Screening crystals that contain manganese by formation energy

The question is which of 13 crystals that contain manganese has a formation energy of −1.0733 eV/atom, within 0.1000 eV/atom. We calculate the formation energy one candidate at a time with r2SCAN in the unnamed plane-wave code. Here is the known mean atomic mass for every candidate.

```
candidate,structure,mean atomic mass (u)
MnAuSb,I-4m2,124.6
Mn6NiPtN2,P4/mmm,61.1
MnCu3O4,Fmmm,38.7
Ti3TaMn4,C2/m,68.0
MnF2,P4_2/mnm,31.0
MnCd3S4,Pmm2,65.1
MnNiF6,R-3,28.5
Mn2NiO3,P-3m1,36.1
MnCuO2,I4_122,37.6
HfMnIrGe,F-43m,124.6
Mn2FeCo2Ni7,Pm,57.9
Mn3AlCo4,Im-3m,53.4
ScMnO3,R-3c,29.6
```

Earlier results for crystals that contain manganese show that a higher mean atomic mass mostly goes with a higher formation energy. We use that to guide the choice.

For the first candidate, Mn2FeCo2Ni7, the formation energy is −0.1437 eV/atom.

Above target, so on to ScMnO3, where the mean atomic mass is lower (29.6 u). It gives −2.8181 eV/atom.

From the last two runs, a linear estimate suggests a mean atomic mass near 48.1 u. Mn3AlCo4 is closest among the rest at 53.4 u, and it comes out at −0.2616 eV/atom.

A straight line through the last two results puts the target at a mean atomic mass of about 45.8 u. Of the crystals left, MnCu3O4 comes nearest, at 38.7 u, and it gives −1.0341 eV/atom.

The search is done, since this crystal is the match. Total: four runs.